Among 11 films with (100) faces, we seek one with an ionisation energy of 5.370 eV ± 0.080 eV, computing candidates in turn with PBEsol using VASP 6.6.1.

From earlier calculations, the candidates have the following band gaps:

| candidate | crystal structure | film | band gap (eV) |
|---|---|---|---|
| Pb2SeS(100) | Pmn2_1 | 4.3 Å | 1.6 |
| TiGeO4(100) | Cmmm | 9.6 Å | 1.1 |
| AlGa2As3(100) | Imm2 | 6.0 Å | 0.2 |
| LiInO2(100) | I4_1/amd | 8.7 Å | 1.9 |
| CdPb3Te4(100) | C2/m | 21.9 Å | 0.6 |
| Sc2AlN3(100) | Cmc2_1 | 16.0 Å | 0.9 |
| ZnO(100) | – | 11 Å, Zn at the surface | 1.0 |
| Sb2PClO(100) | P4/nmm | 7.8 Å | 0.5 |
| AlIn2Sb2As(100) | Imm2 | 8.8 Å | 0.8 |
| GeSn(100) | Pmma | 10.8 Å, H-capped | 0.4 |
| KIO3(100) | P2_1/m | 8.3 Å | 3.5 |

The choice is guided by earlier results for films with (100) faces: those with a larger band gap mostly have a higher ionisation energy.

For CdPb3Te4(100), the first candidate, the ionisation energy is 4.200 eV. Too low. A larger band gap is needed, so Pb2SeS(100) (band gap 1.6 eV) is calculated, giving 4.826 eV. This is too low, so a crystal with a larger band gap follows: LiInO2(100) (1.9 eV), giving 5.574 eV. The search ends without a match. The results so far and the guiding rule place the wanted band gap between 1.6 eV and 1.9 eV, but no untried candidate falls in this interval. The closest result is that of LiInO2(100), at 5.574 eV.